At which thickness of a film with (100) faces does TaNbN2 (Amm2) reach a mean nearest-neighbour distance of 2.11 Å, within 0.01 Å? We answer that by running PET-OMat-S calculations in UPET 0.3.1. We can only run it at 4.4, 7.4, 10.3 and 13.3 Å, so those are the settings to pick from.

First try: 13.3 Å, which gives 2.18 Å. Here the first run already used the outermost setting and landed too high. With only one side left to try, we take 10.3 Å, and the result is 2.16 Å. Good direction, so we keep going to 7.4 Å, which gives 2.14 Å. Right direction, not enough. Next we try 4.4 Å, further along, and get 2.11 Å. That's within the tolerance of the target, so we can stop here.